Using PET-OMat-S in UPET, we look for the biaxial strain in the (0001) plane at which Ru4Si3Ge (R3) reaches a density of 8.393 g/cm³, allowing a deviation of 0.009 g/cm³. It is worth keeping in mind that the runs are limited to a fixed set of settings, namely 0, +0.5, +1 and +1.5 %.

A first calculation at 0 % yields 8.560 g/cm³. As stretching a crystal usually lowers its density, and the present value is too high, the search moves towards +1 %. With this setting we obtain 8.444 g/cm³. A linear estimate based on the last two runs places the target at roughly +1.44 %. At +1.5 %, the closest setting we can use, the result is 8.387 g/cm³. With this value inside the tolerance, the search is complete after three runs.